# Steering the density of Co3NiSi8 (I4/mmm) with the biaxial strain in the (001) plane

The density of Co3NiSi8 (I4/mmm) should come to 4.865 g/cm³, within 0.008 g/cm³. The question is which biaxial strain in the (001) plane achieves this, and PET-OMat-S calculations in UPET settle it. The calculations could be run only at -2, -1, 0, +1 and +2 %.

The search begins at 0 %, which gives 4.959 g/cm³. A known effect guides the next step: stretching a crystal usually lowers its density. The value so far is too high. So the search moves to +2 %. That run gives 4.861 g/cm³. This meets the target closely enough, and the search ends.